Using VASP at the PBE level, we calculate the volume per atom of 11 crystals of space group I4/mmm one at a time until a value of 10.168 Å³, within 0.400 Å³, is found.

The table below lists the previously known mean atomic mass of each candidate.

<table>
<tr><th>candidate</th><th>mean atomic mass (u)</th></tr>
<tr><td>Mn2CuO3</td><td>36.9</td></tr>
<tr><td>Nb2CN</td><td>53.0</td></tr>
<tr><td>YMn4Sn8</td><td>96.8</td></tr>
<tr><td>Pd2BC2</td><td>49.5</td></tr>
<tr><td>YSc2GaN4</td><td>38.1</td></tr>
<tr><td>TmNi2Si2</td><td>68.5</td></tr>
<tr><td>ZnFeRuGe</td><td>73.7</td></tr>
<tr><td>ZrCo2Si2</td><td>53.1</td></tr>
<tr><td>CaPd2As2</td><td>80.6</td></tr>
<tr><td>Mn3Ga</td><td>58.6</td></tr>
<tr><td>BaRh2P2</td><td>81.0</td></tr>
</table>

Earlier results for crystals of space group I4/mmm indicate that those with a higher mean atomic mass mostly also have a larger volume per atom, and this trend guides the choice of candidates.

We begin with Nb2CN, for which the volume per atom is 11.055 Å³. As this exceeds the target, a crystal with a lower mean atomic mass is chosen next: YSc2GaN4, with 38.1 u, which gives 12.075 Å³. With YSc2GaN4, the result diverges from the target despite the rule of thumb, suggesting that factors other than the mean atomic mass also play a role. The search goes on. With the value too high, a lower mean atomic mass is sought, and Mn2CuO3 (36.9 u) is selected. It returns 10.352 Å³. Agreement with 10.168 Å³ is achieved within the tolerance, identifying this crystal as the one sought.